**Searching point defects in crystals that contain gallium for a target maximum gap near the Fermi level**

Among 8 point defects in crystals that contain gallium, we seek one with a maximum gap near the Fermi level of 0.88 eV, allowing a deviation of 0.10 eV. Each candidate is calculated separately with PBEsol, using Quantum ESPRESSO.

Values of the change in volume per atom for all candidates, taken from earlier calculations, appear in the following table.

```
candidate   crystal structure                      defect  change in volume (%)
ScAlGa2O6                  R3                     16.7% N                  2.50
Ga4In2As5P               Pmm2  Zn-doped, cell of 24 atoms                 −0.37
AlGaAsP                  Fmm2                      25% Ni                 −3.01
Ga2InAs2P                Imm2                       25% S                  0.92
AlGa2N3                  P3m1   P-doped, cell of 48 atoms                  3.00
Ga2InN3                  P3m1  Sn-doped, cell of 36 atoms                  0.15
Al5GaN6                    R3                     16.7% C                  2.96
Ga5InN6                    R3                      20% Zn                  0.46
```

In earlier results for point defects in crystals that contain gallium, a larger maximum gap near the Fermi level mostly appears together with a larger change in volume per atom, and the search used this relation to decide which candidates to calculate.

Calculating Al5GaN6 with 16.7% C first yields a maximum gap near the Fermi level of 2.70 eV.

To bring the value down, the search turns to Zn-doped Ga4In2As5P, which has a smaller change in volume per atom of −0.37 %. Its result is 0.22 eV.

From a straight line through the previous two points, the target should correspond to a change in volume per atom of about 0.52 %. The candidate nearest to this is Ga5InN6 with 20% Zn, with 0.46 %, which gives 1.16 eV.

According to a linear estimate based on the last two results, a change in volume per atom of about 0.21 % should meet the target. Of the remaining candidates, Sn-doped Ga2InN3 lies closest at 0.15 %, and the calculation returns 0.48 eV.

The search ended after four runs without a match. Taken together, the results so far and the rule that guided the search point to a crystal with a change in volume per atom between 0.15 % and 0.46 %, but none of the untried candidates falls in that range. The closest result was that of Ga5InN6 with 20% Zn, at 1.16 eV.